# Lattice parameter c of YGa2N3 (Cm) as a function of pressure

Sought: the pressure that gives YGa2N3 (Cm) a lattice parameter c of 7.9385 Å, within 0.0030 Å. All runs were made with PET-OMAD-S in UPET 0.3.1. No settings other than 0, 2.5, 5 and 7.5 GPa were considered in the calculations.

A first run is made at 0 GPa. It gives 7.9850 Å.

The next run used 2.5 GPa, which gave 7.9397 Å. This setting was chosen on the side indicated by physics, since pressure usually shortens the lattice parameters and the preceding value was too high.

The deviation from the target is within the tolerance. The search was therefore closed.